**A target elastic constant C13 among crystals of space group P-62m**

We have 9 crystals of space group P-62m and want the one whose elastic constant C13 is 106 GPa, give or take 3 GPa. Using PET-OMAD-S in UPET, we compute the elastic constant C13 candidate by candidate.

For reference, these are the volumes per atom of the candidates from earlier calculations.

| candidate | volume per atom (Å³) |
|---|---|
| Ti6Ga2B | 14.9 |
| Ti3Ta3Si2B | 14.8 |
| BaCl2 | 28.2 |
| SrAs | 29.9 |
| BaBr2 | 32.7 |
| La8Se | 32.5 |
| BaI2 | 40.2 |
| BaF2 | 17.4 |
| HfAgSn | 20.1 |

Among crystals of space group P-62m, a larger volume per atom mostly goes with a lower elastic constant C13, according to earlier results. That helps us pick the next candidate.

Starting with Ti6Ga2B, we get 97 GPa. Too low, so we move to a smaller volume per atom and try Ti3Ta3Si2B (14.8 Å³), which gives 107 GPa. That matches 106 GPa within the tolerance, so this crystal is our answer.